Goal: a minimum direct gap of 4.32 eV, within 0.07 eV, among 10 crystals that contain aluminium. Candidates are calculated singly with LDA in VASP.

The formation energy of every candidate is already known from earlier calculations. The table lists these values.

```
candidate    structure  formation energy (eV/atom)
ScAl2GaN4         P3m1                       -1.50
Al2TeSe          P-3m1                       -0.47
Al2CS             P3m1                       -0.51
Al3Ga3As2P4       Pmm2                       -0.46
AlInCu2Te4         I-4                       -0.26
La2AlGaO6          R-3                       -3.44
Ga3AlN4             Cm                       -1.04
Al3As2P           Imm2                       -0.51
Al2SeS            P3m1                       -0.81
ScAl4GaN6         P3m1                       -1.57
```

Earlier results for crystals that contain aluminium show that those with a higher formation energy mostly have a smaller minimum direct gap. This guides the choice of the next candidate.

First comes Al2SeS, whose minimum direct gap is 2.28 eV. Too low, so we move to a lower formation energy. For La2AlGaO6, with -3.44 eV/atom, the result is 4.30 eV. This crystal is the one sought, and the search ends.